Target: a longitudinal speed of sound of 3.88 km/s, tolerance 0.09 km/s, among 10 crystals that contain tin. The calculations use PET-OMat-S in UPET and treat one candidate at a time.

Already known for each candidate is the mean atomic mass, listed here:

```
candidate            mean atomic mass (u)
GeSn4Te4S (R3m)                    108.99
Zr5AuSn3 (P6_3/mcm)                112.14
Si5GeSn2 (Amm2)                     56.31
Co3Mo3Si2Sn2 (Pm)                   75.82
Si5Ge6Sn (Pmm2)                     57.91
Zn2Ru4GeSn (P4/mmm)                 90.80
Ge2SnPb (Cm)                       117.79
CoCu2SnTe4 (C2)                    101.89
Co2CuAuSn2 (P-3m1)                 102.63
La2Zn6Sn3 (P-62m)                   93.29
```

The choice follows a trend seen in earlier results for crystals that contain tin. Those with a higher mean atomic mass mostly have a lower longitudinal speed of sound. The first candidate is Co3Mo3Si2Sn2, with a longitudinal speed of sound of 5.30 km/s. Since the value is too high, we choose Co2CuAuSn2, whose mean atomic mass is higher at 102.63 u. Its result is 3.86 km/s. The candidate Co2CuAuSn2 meets the target with 3.86 km/s, after two runs.